Among 8 crystals of space group I4mm that contain nitrogen, we look for one with a density of states near the Fermi level of 0.38 states/eV per atom, within 0.01 states/eV per atom. The density of states near the Fermi level is calculated for one candidate at a time with r2SCAN in VASP. These calculations start from structures that had already been relaxed, using PBE rather than the method applied here.

We already know the mean atomic mass of all candidates. The table lists it.

| candidate | mean atomic mass (u) |
|---|---|
| Zr2HfCN2 | 66.8 |
| Zr2V3C2N3 | 40.1 |
| ZrHf2Nb2N5 | 70.4 |
| Zr2Nb3C2N3 | 52.7 |
| Hf2Nb2MoN5 | 70.9 |
| Zr2Ta3C2N3 | 79.1 |
| Hf3TiCN3 | 79.7 |
| TiNb2CN2 | 45.6 |

In earlier results for crystals of space group I4mm that contain nitrogen, the mean atomic mass and the density of states near the Fermi level have mostly moved in opposite directions, so that a higher mean atomic mass meant a lower density of states near the Fermi level. The search follows this trend. For Zr2HfCN2, tried first, the density of states near the Fermi level is 0.25 states/eV per atom. Since the value falls short, the search moves to Zr2Nb3C2N3, whose mean atomic mass of 52.7 u is lower. It gives 0.36 states/eV per atom. Joining the last two results with a straight line points to a mean atomic mass near 50.1 u. The closest remaining candidate is TiNb2CN2, at 45.6 u, which yields 0.39 states/eV per atom. The target of 0.38 states/eV per atom has now been reached closely enough, and this crystal ends the search after three runs.